Which of 12 crystals that contain carbon reaches a bulk modulus of 208.2 GPa, within 10.0 GPa? To answer this, the bulk modulus is calculated with MACE-MPA-0 in MACE 0.3.16, one candidate after another. As a starting point, the table below collects the formation energy of each candidate, as obtained in earlier calculations.

| candidate | structure | formation energy (eV/atom) |
|---|---|---|
| Ga2CO | P-6m2 | -0.32 |
| Ta2VCN2 | Pm | -0.65 |
| Si7GeC8 | P3m1 | -0.18 |
| Al2CS | P3m1 | -0.55 |
| NbVC2 | P4/mmm | -0.46 |
| HfTiC | Cmmm | -0.66 |
| HfTaNb2C4 | Cmmm | -0.73 |
| Si9Sn2C | P3 | 0.16 |
| Ge13C3 | Cm | 0.36 |
| Ti3AuC | Pm-3m | -0.61 |
| Si4Ge3Sn2C | Cm | 0.26 |
| HfTiCN | R-3m | -1.37 |

Among crystals that contain carbon, a higher formation energy has mostly gone together with a lower bulk modulus in earlier results, which provides a guide for the search. The search opens with NbVC2, for which the bulk modulus comes to 306.0 GPa. The result lies above the target, so the next candidate should have a higher formation energy. This is Si4Ge3Sn2C, whose formation energy is 0.26 eV/atom, and it yields 67.6 GPa. The last two results, joined by a straight line, point to a formation energy of about -0.16 eV/atom. The search therefore continues with Si7GeC8, whose formation energy of -0.18 eV/atom is the closest among those left, and obtains 210.3 GPa. This crystal is therefore the one that was sought, and the search ends here.